I am looking for the biaxial strain in the (001) plane at which the strain normal to the plane of ScGaInN3 (Imm2) comes to -1.7 % (within 0.3 %), using optB88-vdW in SIESTA. I can only run calculations at the following settings: -2.4, -1.2, +1.2 and +2.4 %.

My first calculation was at -1.2 %. The result is 1.5 %. The value so far was too high. Since a crystal that is stretched in a plane usually gets thinner across it, I moved to +2.4 %, on the side this points to, and obtained -3.3 %. Drawing a straight line through the last two results, I estimate the target at roughly +1.2 %. I ran the closest available setting, +1.2 %, and got -1.6 %. Since this is within the tolerance, no further runs were needed.

The following table gathers the runs discussed above, listed in the sequence in which I performed them.

| strain (%) | normal strain (%) |
|---|---|
| -1.2 | 1.5 |
| 2.4 | -3.3 |
| 1.2 | -1.6 |